This search looks for a crystal with an electron affinity of 3.81 eV, within 0.03 eV, among 13 films that contain gallium. The electron affinity is calculated with HSE06 in VASP 6.6.1, one candidate at a time. The calculations start from structures that had already been relaxed with PBE.

The following table lists the band gap of each candidate. These values come from earlier calculations.

| candidate | crystal structure | film | band gap (eV) |
|---|---|---|---|
| GaIn2Sb2As(010) | Imm2 | 13.5 Å | 0.542 |
| AlGa2N3(11-20) | P3m1 | 9.5 Å | 2.965 |
| Al2Ga2InAs5(010) | Cm | 8.2 Å | 1.779 |
| Al2GaSb3(11-20) | P3m1 | 4.4 Å | 1.944 |
| Ga3Sb2As(100) | Imm2 | 6.4 Å | 0.781 |
| AlGaInAs3(100) | Imm2 | 6.2 Å | 0.860 |
| GaIn2Sb3(010) | Imm2 | 6.9 Å | 0.632 |
| AlGa2SbAs2(11-20) | P3m1 | 4.2 Å | 2.176 |
| Ga2BiSb(110) | I-42d | 4.5 Å | 1.337 |
| Ga2SbAs(11-20) | P3m1 | 6.3 Å | 1.125 |
| Al3GaAs3P(11-20) | R3m | 10.0 Å | 1.520 |
| AlGaCu2O4(11-20) | P-3m1 | 7.4 Å | 2.295 |
| GaAlSb2(11-20) | R3m | 4.4 Å | 1.834 |

The choice of candidates is guided by earlier results for films that contain gallium. In these, the electron affinity is mostly smaller when the band gap is larger.

The search starts with AlGaInAs3(100). The result is 4.55 eV. This result is too high. The next candidate therefore has a larger band gap. It is AlGa2SbAs2(11-20), with a band gap of 2.176 eV. Its result is 3.47 eV. From the two latest results, a linear estimate puts the target at a band gap of 1.762 eV. The next candidate is Al2Ga2InAs5(010), whose band gap is 1.779 eV. The calculation gives 3.79 eV. The target of 3.81 eV is met by this crystal. The search stops after three runs.